### Selection of a crystal from crystals of space group Cm by its effective hole mass

Among 10 crystals of space group Cm, one with an effective hole mass of 0.084 mₑ is sought. The tolerance is 0.020 mₑ. Calculations use PBEsol in VASP and cover one candidate per run.

For each candidate, the minimum direct gap was calculated earlier. The table below collects these values.

| candidate | minimum direct gap (eV) |
|---|---|
| ZrTiN2O | 1.47 |
| Al2Ga5InP8 | 1.19 |
| Mg4Te3S | 1.81 |
| YSc4In2N7 | 0.84 |
| B3AsP2 | 1.23 |
| Ga2Se2S | 0.65 |
| In5AsP4 | 0.34 |
| ZnHgS2 | 0.46 |
| YScIn2N4 | 1.28 |
| Ba4Y2ScInSe10 | 1.45 |

Earlier results cover crystals of space group Cm. Within this group, the effective hole mass is mostly larger when the minimum direct gap is larger. This trend guides the next choice.

The first candidate is Al2Ga5InP8. Its effective hole mass comes out as 0.301 mₑ.

Too high. The next pick is YSc4In2N7, whose minimum direct gap is smaller, at 0.84 eV. It gives 0.461 mₑ.

The step to YSc4In2N7 went the wrong way. The minimum direct gap is therefore not the only factor. Since the value is too high, In5AsP4 follows. Its minimum direct gap of 0.34 eV is smaller. The calculation gives 0.081 mₑ.

This crystal is the one sought. The search ends after three runs.